## Effective hole mass across a set of crystals that contain silver

Using r2SCAN in VASP, the effective hole mass of 13 crystals that contain silver is calculated one candidate at a time until one lies within 0.070 mₑ of 0.711 mₑ. The table below lists the band gap of each candidate from earlier calculations.

```
candidate,band gap (eV)
ScInAg2S4 (I-4),1.916
Ag3PbP7 (P2_1/m),0.808
Cu3AgCl4 (P-43m),0.786
BeAg2SnSe4 (I-4),0.850
Li3AgSe2 (R-3m),1.948
Ta4Ag2O11 (R-3c),2.819
CuAgHgSiS4 (I-4),0.611
Al3InAg4Te8 (C2),1.286
Cs2AgSbBr6 (Fm-3m),1.105
CsAgO (Cmcm),1.649
CaAgAuSiS4 (C2),1.132
CsAg2BrCl2 (Cmcm),2.646
BaAg2S2 (I4/mmm),1.370
```

Earlier results for crystals that contain silver show that those with a larger band gap mostly have a larger effective hole mass. This trend guides the choice of candidates. The search begins with BeAg2SnSe4. Its effective hole mass is 0.342 mₑ. This lies below the target. With its larger band gap of 1.286 eV, Al3InAg4Te8 is calculated next and gives 0.283 mₑ. The result for Al3InAg4Te8 moved away from the target, against the rule of thumb, so the band gap is not all that counts. The search continues. Being below the target, this calls for a larger band gap. CsAgO, at 1.649 eV, gives 0.723 mₑ. The target of 0.711 mₑ is met by CsAgO, with 0.723 mₑ. The search took three runs.